The question is which of 12 films that contain chromium has a surface energy of 1.8 J/m², within 0.1 J/m². The surface energy is calculated for one candidate at a time with SevenNet-l3i5 in SevenNet.

The following table shows the mean nearest-neighbour distance of the candidates, as obtained in earlier calculations.

| candidate | crystal structure | film | mean nearest-neighbour distance (Å) |
|---|---|---|---|
| ZrTi3CrN5(110) | I4mm | 8.6 Å | 2.02 |
| CrCS(100) | Pmn2_1 | 4.3 Å | 1.79 |
| CrCuS2(11-20) | R3m | 6.9 Å | 2.27 |
| CrFeAs2(010) | Pmc2_1 | 18.1 Å | 2.35 |
| CrB4(110) | Immm | 4.9 Å | 1.75 |
| CrCuSe2(11-20) | R3m | 5.5 Å | 2.39 |
| Cr2C(10-10) | P-3m1 | 12.1 Å | 1.95 |
| TiCrC2(11-20) | R-3m | 4.4 Å | 2.01 |
| Cr2In(110) | I4/mmm | 10.6 Å | 2.48 |
| CrMo3C2N2(11-20) | P-6m2 | 7.1 Å | 2.04 |
| Cr3Te2Se(11-20) | P-6m2 | 7.6 Å | 2.67 |
| Nb2CrCN2(001) | Immm | 9.2 Å | 2.07 |

For films that contain chromium, those whose mean nearest-neighbour distance is larger have mostly had a surface energy that is lower, according to earlier results. That guides which candidate comes next.

I start with CrCuSe2(11-20), which gives 0.4 J/m². That is too low, so the next candidate should have a smaller mean nearest-neighbour distance: Cr2C(10-10), with 1.95 Å. It gives 2.9 J/m². The last two results, on a straight line, call for a mean nearest-neighbour distance near 2.14 Å. Nb2CrCN2(001) comes closest with 2.07 Å and gives 1.9 J/m². The search is complete after three runs, since this crystal is the one that was looked for.